Calculations with r2SCAN in VASP 6.6.1 are used to find the biaxial strain in the (11-20) plane at which GaAlN2 (P3m1) has a mean nearest-neighbour distance of 1.901 Å. A deviation of up to 0.002 Å is accepted. Only -1, 0, +1 and +2 % are possible as settings for the runs.

Starting at 0 %, the calculation gives 1.906 Å.

The current result is too high, and stretching a crystal usually moves its atoms apart. The search therefore continues with -1 %, which gives 1.894 Å.

The search ends without a match. Between -1 % and 0 %, two adjacent settings, the result passes 1.901 Å, yet neither lands within the tolerance. 0 % comes closest, giving 1.906 Å. Interpolating linearly between them gives a setting of about -0.4 %.